### Screening films that contain cadmium by electron affinity

Goal: an electron affinity of 5.56 eV, within 0.08 eV, among 13 films that contain cadmium. Candidates are calculated singly with PBEsol in VASP 6.6.1.

The mean nearest-neighbour distance of every candidate is already known from earlier calculations. The table lists these values.

```
candidate          crystal structure                     film  mean nearest-neighbour distance (Å)
Li2CdGe2Sn(11-20)                R3m                    4.5 Å                               2.6592
MgCd2HgSe4(010)                   Cm                    8.6 Å                               2.5691
HgCdTe2(11-20)                   R3m                    6.9 Å                               2.7727
ZnCdSnO4(010)                      –  10 Å, Zn at the surface                               2.0392
Zn2CdO3(010)                    Imm2                   15.0 Å                               1.9775
CdSb(001)                       Pbca                    4.3 Å                               2.7339
CdS(110)                 zinc blende                    8.2 Å                               2.4715
MgZn2CdO4(010)                     –  11 Å, Cd at the surface                               1.9792
Cd2HgTeS2(11-20)                P3m1                    4.3 Å                               2.5076
Cd2HgF6(100)                    Immm                    7.7 Å                               2.2986
MgZn2CdS4(11-20)                 R3m                    3.9 Å                               2.2855
CdBiS2Br(010)                   C2/m                    8.0 Å                               2.6016
CdHg2Te3(11-20)                 P3m1                    6.9 Å                               2.7732
```

For films that contain cadmium, earlier results link mean nearest-neighbour distance and electron affinity: where the mean nearest-neighbour distance is larger, the electron affinity is mostly smaller. This trend guides the choice.

Starting with MgZn2CdO4(010), the electron affinity comes out as 4.50 eV.

Too low, so we move to a smaller mean nearest-neighbour distance. For Zn2CdO3(010), with 1.9775 Å, the result is 5.55 eV.

Its value matches the target of 5.56 eV within the tolerance, so this is the crystal we were looking for.